The density of crystals that contain magnesium: a screening study

To identify which of 12 crystals that contain magnesium has a density of 5.53 g/cm³, within 0.10 g/cm³, candidates are calculated singly with revPBE+D3(BJ) in Quantum ESPRESSO. The candidates and their known mean atomic mass are as follows.

| candidate | structure | mean atomic mass (u) |
|---|---|---|
| Mg2CdAg | Heusler | 67.22 |
| MgZnO2 | R-3m | 30.42 |
| Mg2Ge | antifluorite | 40.41 |
| Mg2Si | antifluorite | 25.56 |
| MgO | rock salt | 20.15 |
| Mg2Sb | antifluorite | 56.79 |
| MgHgS2 | R3m | 72.25 |
| MgTe | zinc blende | 75.95 |
| MgTe | wurtzite | 75.95 |
| MgGeO3 | P4mm | 28.99 |
| Mg2SeS | P3m1 | 39.91 |
| Mg2Pb | antifluorite | 85.27 |

Earlier results for crystals that contain magnesium show that a higher mean atomic mass mostly comes with a higher density. This trend guides the choice of candidates.

First, MgTe (zinc blende) is calculated. Its density is 3.91 g/cm³. The value lies below the target, so Mg2Pb, whose mean atomic mass is higher at 85.27 u, is calculated next. It gives 5.52 g/cm³. This crystal therefore meets the criterion, and the search stops after two runs.